## Searching among crystals of space group P3m1 that contain sulfur for a wanted minimum optical phonon frequency

Our goal is a minimum optical phonon frequency of 14 cm⁻¹, within 3 cm⁻¹, and the candidates are 12 crystals of space group P3m1 that contain sulfur. Each is calculated separately with MACE-MPA-0 using MACE 0.3.16. The mean nearest-neighbour distance of every candidate is already known from earlier calculations, as the following table shows.

| candidate | mean nearest-neighbour distance (Å) |
|---|---|
| LaGdSO2 | 2.4703 |
| GaCuS2 | 2.2779 |
| Hg6TeSe2S3 | 2.6537 |
| Pb4Te2SeS | 2.9897 |
| CaTiSO2 | 2.1374 |
| MgZn2HgS4 | 2.4104 |
| MgPbS2 | 2.5760 |
| ZnBeCdS3 | 2.2649 |
| Cd3HgSeS3 | 2.5981 |
| Zn2BeHgS4 | 2.2912 |
| Be2Cd2TeS3 | 2.2999 |
| Mg3HgTe2SeS | 2.6481 |

For crystals of space group P3m1 that contain sulfur, earlier results suggest that the mean nearest-neighbour distance and the minimum optical phonon frequency tend to move in opposite directions: a larger mean nearest-neighbour distance mostly comes with a lower minimum optical phonon frequency. This guides the choice of candidates.

Our first calculation is for Be2Cd2TeS3, and it returns a minimum optical phonon frequency of 24 cm⁻¹. Being above the target, the result points toward a larger mean nearest-neighbour distance, so we calculate MgZn2HgS4 (2.4104 Å) and find 31 cm⁻¹. The calculation for MgZn2HgS4 goes against the rule of thumb, since the result moved away from the target. Other factors besides the mean nearest-neighbour distance matter, but we continue the search. Since the value lies above the target, we turn to a crystal with a larger mean nearest-neighbour distance, namely LaGdSO2 with 2.4703 Å, and obtain 98 cm⁻¹. With LaGdSO2, the value moved away from the target rather than toward it. This shows that the mean nearest-neighbour distance is not the only factor, and the search goes on. Because the last value is too high, the next candidate should have a larger mean nearest-neighbour distance. Pb4Te2SeS, at 2.9897 Å, is chosen and yields 13 cm⁻¹. This is within the tolerance around the target of 14 cm⁻¹, so the crystal sought has been found.